Task: find the biaxial strain in the (001) plane at which the band gap of NbInO4 (Cmmm) reaches 1.97 eV, within 0.01 eV. Each run calculates the band gap with PBEsol in ABINIT. The available settings are -1, 0, +1 and +2 %. Runs at other settings are not possible.

Run 1 at +2 %: 1.91 eV. Result of the first run, at the edge of the range: too low. The search therefore moves to the only side left and runs +1 %, obtaining 1.97 eV. The tolerance is met, which completes the search after two runs.